### Finding the share of Zn replaced by Mg that gives Zn4CdTe5 (Cm) a target band gap

The question addressed here is what share of Zn replaced by Mg gives Zn4CdTe5 (Cm) a band gap of 2.18 eV, to within 0.03 eV. Each step is a calculation with HSE06, carried out in VASP. Before these calculations, all geometries had been optimised using PBEsol. The available settings are limited to 0, 37.5, 50, 75 and 100 %.

The first run, at 0 %, gives 1.87 eV. An undershoot at the very first run, which used the outermost setting, leaves a single direction open. Moving one step in that direction, to 50 %, gives 2.16 eV. The result falls within the tolerance, which completes the search.